At what pressure does the density of Ti3SiC2 (P6_3/mmc) come to 4.664 g/cm³, within 0.007 g/cm³? Calculations with PBEsol in the unnamed code answer this. The available settings are limited to 0, 1.5, 3 and 6 GPa.

Our first try is at 0 GPa, which gives 4.612 g/cm³. Our current value is too low, and pressure raises the density. The search therefore moves to 3 GPa, which gives 4.680 g/cm³. At 0 GPa we are on one side of the target and at 3 GPa on the other. A run at 1.5 GPa, between the two, gives 4.646 g/cm³. Here the search finds no suitable setting. Neighbours 1.5 GPa and 3 GPa give results on either side of 4.664 g/cm³, and both are outside the tolerance. The best we can do is 3 GPa, at 4.680 g/cm³. Interpolating in a straight line between the two results, the target would be reached at about 2.3 GPa.